Locating a crystal with a chosen minimum direct gap among crystals that contain zinc

Using SCAN0 in VASP 6.6.1, we went through 9 crystals that contain zinc one candidate at a time, looking for one with a minimum direct gap of 4.727 eV, within 0.200 eV. Before the calculations reported here, each structure was relaxed with r2SCAN.

The mean atomic mass is already known for every candidate and is listed below.

\begin{tabular}{lrr}
\hline
candidate & structure & mean atomic mass (u) \\
\hline
La2ZnSiO6 & R-3 & 46.7 \\
ZnGeO3 & R3c & 37.2 \\
Zn2CdTe3 & P3m1 & 104.3 \\
TiZnBr6 & R-3 & 74.1 \\
Zn2CdO3 & P3m1 & 48.5 \\
Cu2ZnSnSe4 & I-4 & 78.4 \\
Zn2CdSe3 & P3m1 & 80.0 \\
MgZn3O4 & Pmmm & 35.6 \\
TiZnF6 & R-3 & 28.4 \\
\hline
\end{tabular}

For crystals that contain zinc, earlier results indicate that the minimum direct gap is mostly smaller where the mean atomic mass is higher. We rely on this when choosing candidates.

1. Calculating TiZnBr6 first, we find a minimum direct gap of 3.186 eV.
2. This is too low, so we turn to a crystal with a lower mean atomic mass: Zn2CdO3, whose mean atomic mass is 48.5 u. It gives 2.313 eV.
3. The rule of thumb fails for Zn2CdO3, whose result moved away from the target. The mean atomic mass is clearly not all that counts, but we keep going. Since the value is too low, the next candidate should have a lower mean atomic mass. We chose TiZnF6, with 28.4 u, and found 7.574 eV.
4. Drawing a straight line through the last two points, we expect the target at a mean atomic mass of roughly 39.3 u. ZnGeO3, at 37.2 u, is the nearest of those remaining and gives 4.762 eV.

That result lies within the tolerance, which makes this crystal the one sought. The search took four runs in total.